This section searches for the pressure at which CaGa5 (F-43m) has a density of 5.57 g/cm³, within 0.01 g/cm³. The runs use PET-MAD-S 1.6 in UPET 0.3.1. Results are available for 0, 0.5, 1 and 2 GPa, and nowhere in between.

At 2 GPa, the starting run gives 5.68 g/cm³. It is known that pressure raises the density. With the current value too high, the next setting is 1 GPa, and it gives 5.57 g/cm³. Since this lies within the tolerance of the target, no further runs are needed.